## Searching crystals of space group R3m that contain oxygen for a target mean nearest-neighbour distance

We look for a crystal among 10 crystals of space group R3m that contain oxygen whose mean nearest-neighbour distance is 2.1323 Å, to within 0.0300 Å. Candidates are calculated one by one with rev-vdW-DF2 in VASP. Before the search, we already know the mean atomic mass of each candidate, as listed below.

```
candidate	mean atomic mass (u)
WO2	72
MgSn3O4	56
LiPO3	17
Pb3AsPO8	66
ZnGeO3	37
Bi2TeO2	116
Bi2SeO2	106
Bi2SO2	96
GaAuO2	75
NiSO	36
```

Earlier results for crystals of space group R3m that contain oxygen show that those with a higher mean atomic mass mostly have a larger mean nearest-neighbour distance. This guides the choice of the next candidate.

1. First we calculate LiPO3, which gives 1.5618 Å.
2. The value lies below the target. The next candidate, GaAuO2, has a higher mean atomic mass of 75 u and yields 1.9665 Å.
3. From a linear estimate based on the last two results, the target should lie at a mean atomic mass of roughly 99 u. We take Bi2SO2, whose mean atomic mass of 96 u is nearest, and get 2.4897 Å.

The search ends here without a match. Judging by the results so far and the rule that guided the search, the crystal we are looking for should have a mean atomic mass between 75 u and 96 u, but none of the candidates not yet computed falls in that range. The closest result came from GaAuO2, at 1.9665 Å.